## Locating the share of Cd replaced by Hg at which CdO (rock salt) reaches a target maximum zone-centre vibration frequency

Search over share of Cd replaced by Hg for CdO (rock salt). Goal: maximum zone-centre vibration frequency 399 cm⁻¹ ± 4 cm⁻¹. Each run uses r2SCAN in VASP. The available settings are limited to 0, 25, 50, 75 and 100 %.

The first run, at 75 %, gives 343 cm⁻¹. The value is too low, and one run does not show the direction. A second run at 25 % gives 381 cm⁻¹.

A straight line through the last two runs reaches the target at about 1 %. The nearest available setting, 0 %, gives 400 cm⁻¹. The run at 0 % meets the target of 399 cm⁻¹ with 400 cm⁻¹, after three runs.